Identifying a crystal with a specified maximum atomic spin moment among crystals of four elements

The question is which of 11 crystals of four elements has a maximum atomic spin moment within 0.040 μB of 0.958 μB. LDA calculations in Quantum ESPRESSO are done for one candidate at a time. Before the calculations, the structures were relaxed using PBE+D3(BJ).

The following table gives the density of states near the Fermi level of every candidate. These values come from earlier calculations.

<table>
<tr><th>candidate</th><th>structure</th><th>DOS within 0.2 eV of the Fermi level (states/eV per atom)</th></tr>
<tr><td>VAlAs2I2</td><td>Cm</td><td>0.45</td></tr>
<tr><td>VWSeS3</td><td>P3m1</td><td>0.54</td></tr>
<tr><td>VPtSe2S2</td><td>P3m1</td><td>0.46</td></tr>
<tr><td>VSn2Se3S3</td><td>P3m1</td><td>0.27</td></tr>
<tr><td>PtReSeS3</td><td>P3m1</td><td>0.88</td></tr>
<tr><td>TiVSeS3</td><td>P3m1</td><td>0.65</td></tr>
<tr><td>VWSe3S</td><td>P3m1</td><td>0.45</td></tr>
<tr><td>VPtSe3S</td><td>P3m1</td><td>0.44</td></tr>
<tr><td>LiVNCl</td><td>P-6m2</td><td>0.58</td></tr>
<tr><td>HfVSe3S</td><td>Pm</td><td>0.52</td></tr>
<tr><td>ReMoTeS3</td><td>P3m1</td><td>0.50</td></tr>
</table>

Among crystals of four elements, a higher density of states near the Fermi level has mostly gone together with a smaller maximum atomic spin moment in earlier results, and the choice was made accordingly.

The first candidate is LiVNCl, with a maximum atomic spin moment of 0.507 μB.

Too low a value calls for a lower density of states near the Fermi level. The next candidate, VPtSe3S with 0.44 states/eV per atom, gives 1.040 μB.

A straight line through the last two results puts the target at a density of states near the Fermi level of about 0.46 states/eV per atom. Of the candidates left, VPtSe2S2 comes nearest, with 0.46 states/eV per atom, and it gives 1.171 μB.

The result for VPtSe2S2 moved away from the target, against the rule of thumb. The density of states near the Fermi level therefore does not determine the result alone. Since the value is too high, the next candidate should have a higher density of states near the Fermi level. HfVSe3S (0.52 states/eV per atom) is chosen and gives 0.970 μB.

The search ends here, as this crystal fits the target. In total, four runs were made.